### Selecting the strain along [001] under uniaxial stress for a given volume per atom in Ta3VC4 (Pm-3m)

The aim is to determine the strain along [001] under uniaxial stress at which the volume per atom of Ta3VC4 (Pm-3m) reaches 10.91 Å³ to within 0.01 Å³. The question is addressed through calculations with PET-OMat-S in UPET. Runs were possible at -0.8, 0, +0.8 and +1.6 % only, and the discussion below is confined to these settings.

The first calculation, at 0 %, gives 10.80 Å³.

At +1.6 %, the calculation gives 10.91 Å³. This setting was selected because the preceding value was too low and because stretching a crystal usually gives it more volume. As this value is within the tolerance of the target, the search is concluded, having required two runs in total.